**Crystals that contain gallium screened by minimum optical phonon frequency**

Aim: to find which of 12 crystals that contain gallium has a minimum optical phonon frequency of 26.7 cm⁻¹, within 4.0 cm⁻¹. The minimum optical phonon frequency is calculated with MACE-MPA-0 in MACE, one candidate at a time.

Earlier calculations give the following values of bulk modulus for the candidates.

| candidate | structure | bulk modulus (GPa) |
|---|---|---|
| GaIn4Sb5 | R3m | 42.1 |
| Al2Ga2PN3 | P3m1 | 134.3 |
| Al2Ga6As7P | P3m1 | 72.2 |
| Sr3GaO | Pm-3m | 36.7 |
| Al2GaBSb4 | Pmm2 | 57.5 |
| AlGaW4C2 | P-6m2 | 216.7 |
| SrGa2O4 | Cc | 64.8 |
| ScGa3O6 | P-3m1 | 173.6 |
| AlGaO3 | R32 | 223.4 |
| GaIn2Bi2P | I-4m2 | 44.1 |
| GaBP2 | P3m1 | 93.5 |
| AlGa2BAs2N2 | P3m1 | 87.0 |

Earlier results for crystals that contain gallium show that those with a higher bulk modulus mostly have a higher minimum optical phonon frequency. This guides the choice of candidates. The calculation of ScGa3O6, as first candidate, yields 93.7 cm⁻¹. Above target. Next: Al2Ga6As7P, lower bulk modulus (72.2 GPa). Result: 29.4 cm⁻¹. This is the crystal that was sought, and the search ends.